The aim is to find the pressure at which In3Ag3Bi2 (Pm) has a lattice parameter c of 6.94 Å, to within 0.04 Å. Runs are made with PBEsol in VASP. The calculations are limited to 0, 1.5, 3, 4.5 and 6 GPa, and no other settings are possible.

At 1.5 GPa the result is 7.20 Å.

So far the result is too high. From physics we know that pressure usually shortens the lattice parameters. Following that, the next run is at 4.5 GPa, which gives 6.94 Å. Since this lies within the tolerance, the setting is accepted and the search ends.